# Search for a target minimum direct gap among crystals that contain magnesium

The aim is to identify, among 13 crystals that contain magnesium, a crystal whose minimum direct gap is 3.323 eV to within 0.090 eV. Candidates are calculated one after another with HSE06@PBE using GPAW 26.7.0. The geometries used here were obtained from an earlier relaxation with r2SCAN.

The mean atomic mass of each candidate is already known and is listed below.

```
candidate          mean atomic mass (u)
MgGeP2 (Pna2_1)                    39.7
MgAl2SnO6 (R32)                    29.3
MgBe2P2 (P-3m1)                    20.9
Mg4SiSnO8 (P3m1)                   26.6
Mg2Ge2N3Cl3 (R3)                   34.2
Mg2CdWO6 (Imm2)                    44.1
MgSiO3 (Cm)                        20.1
Mg2SnS3 (P-3m1)                    43.9
MgAl2N2F2 (F-43m)                  20.6
MgCdSeS (P3m1)                     61.9
MgPbTeSe (R3m)                    109.5
BaCaMg4P4 (P2/m)                   39.9
Mg2ZnO3 (P-6m2)                    27.0
```

For crystals that contain magnesium, earlier results indicate that mean atomic mass and minimum direct gap mostly move in opposite directions. Candidates with a higher mean atomic mass are therefore expected to have a smaller minimum direct gap.

1. For Mg2Ge2N3Cl3, the first crystal calculated, the minimum direct gap is 2.962 eV.
2. Too low, so the search moves to a lower mean atomic mass. Mg4SiSnO8, with 26.6 u, gives 4.788 eV.
3. The straight line through the two most recent results reaches the target at a mean atomic mass of about 32.7 u. MgAl2SnO6, whose mean atomic mass of 29.3 u is nearest, yields 3.299 eV.

With this result the target of 3.323 eV is met within the tolerance, and this crystal is therefore the answer.